### The density of crystals of three elements: a targeted search

The question addressed here is which of 13 crystals of three elements reaches a density of 4.4 g/cm³, allowing a deviation of 0.3 g/cm³. Candidates were calculated singly with PET-MAD-S 1.6 in UPET.

For every candidate, the mean atomic mass is known beforehand and given below.

| candidate | structure | mean atomic mass (u) |
|---|---|---|
| TiWN2 | Pmm2 | 64.93 |
| K3TeF | Pm-3m | 52.78 |
| PbSnS2 | R-3m | 97.51 |
| GaBP2 | Pmc2_1 | 35.62 |
| Nb2CN | P3m1 | 52.96 |
| Y5Si3H | P6_3/mcm | 58.87 |
| Si4SnC3 | Pm | 33.39 |
| Zr4SiN3 | P2/m | 54.38 |
| SrMoO3 | I4/mcm | 46.31 |
| YAgS2 | P-42_1m | 65.22 |
| InAlN2 | Cm | 42.45 |
| Nb4W3Mo | Pm | 127.39 |
| Si3GeO8 | C2/m | 23.74 |

Within crystals of three elements, the mean atomic mass and the density have mostly risen together in earlier results, those with a higher mean atomic mass having a higher density. The next candidate is chosen accordingly.

The value obtained for InAlN2, the starting candidate, is 5.5 g/cm³.

The value lies above the target. Si4SnC3, whose mean atomic mass is lower at 33.39 u, is therefore calculated next and gives 4.1 g/cm³.

The result falls within the tolerance, so this crystal is the one that was looked for, and the search ends after two runs.